### A search through crystals of space group P-3m1 for a wanted maximum zone-centre phonon frequency without LO shift

To find the crystal among 13 crystals of space group P-3m1 whose maximum zone-centre phonon frequency without LO shift is 284.4 cm⁻¹, within 20.0 cm⁻¹, the candidates were calculated one by one with VASP at the PBE level. The table below gives the bulk modulus for each candidate, taken from earlier calculations.

\begin{tabular}{lr}
\hline
candidate & bulk modulus (GPa) \\
\hline
In6Sb5P & 50 \\
LaIn2N3 & 136 \\
YGa2N3 & 176 \\
NiPd & 174 \\
MgZn2N2 & 126 \\
Al6CuPt2 & 113 \\
ScGaInN3 & 185 \\
AlInCu2Se4 & 52 \\
Ag3Br2Cl & 40 \\
Rb2LiFeF6 & 23 \\
ScAl2InO6 & 188 \\
NaLiTa2O4 & 158 \\
GeSn2S3 & 57 \\
\hline
\end{tabular}

Since earlier results for crystals of space group P-3m1 show that a higher bulk modulus generally comes with a higher maximum zone-centre phonon frequency without LO shift, this was used as a guide in the search. Starting with Ag3Br2Cl, the maximum zone-centre phonon frequency without LO shift comes out as 152.2 cm⁻¹. Since the result is too low, I chose a crystal with a higher bulk modulus next, namely GeSn2S3 (57 GPa), and it gives 230.5 cm⁻¹. The value is below the target, so the search moves to a candidate with a higher bulk modulus. This is Al6CuPt2, whose bulk modulus is 113 GPa, and it gives 287.6 cm⁻¹. This meets the target of 284.4 cm⁻¹ within the tolerance, so the search ends with this crystal after three runs.